### Which biaxial strain in the (0001) plane yields the wanted band gap in TiSi6C7 (R3m)

At what biaxial strain in the (0001) plane does the band gap of TiSi6C7 (R3m) reach 0.79 eV, within 0.01 eV? Calculations with PBEsol in Quantum ESPRESSO 7.5 answer this. Only -1.5, -0.75, 0, +0.75 and +1.5 % are open to calculation.

A first calculation at 0 % gives 0.86 eV. The value is too high, and one point gives no direction. A second run at +0.75 % gives 0.93 eV. By a linear estimate, the target lies at about −0.75 %. The closest available setting is −0.75 %, and it gives 0.79 eV. Close enough to the target of 0.79 eV. The search ends after three runs.